The task is to determine the thickness of a film with (11-20) faces that brings the minimum direct gap of BeTe (wurtzite) to 2.99 eV ± 0.02 eV, by calculations with HSE06 in VASP 6.6.1. The geometries come from an earlier relaxation with PBE. Runs can be performed at 4, 8, 12 and 16 Å and at no other settings.

The search begins at 4 Å, which gives 3.77 eV. A value too high at the extreme setting leaves settings on one side only. Of these, 12 Å comes next. Its result is 3.03 eV. The value moved toward the target without reaching it, so the search continues to 16 Å. There the result is 2.98 eV. The target was 2.99 eV. This result is within the tolerance, so no further run is needed.